The question here is at which biaxial strain in the (001) plane the band gap of Cs2NaFeF6 (Fm-3m) reaches 1.45 eV, within 0.01 eV, and we answer it with PBEsol calculations in VASP 6.6.1. What we have to work with is a fixed set of settings, namely -4.5, -3, -1.5 and 0 %.

We start at 0 %, which gives 1.53 eV. The first run lay at the limit of the available settings, and its value is too high. Of the settings left, -3 % is taken next. The result is 1.45 eV. That is close enough, and with two runs made the search is finished.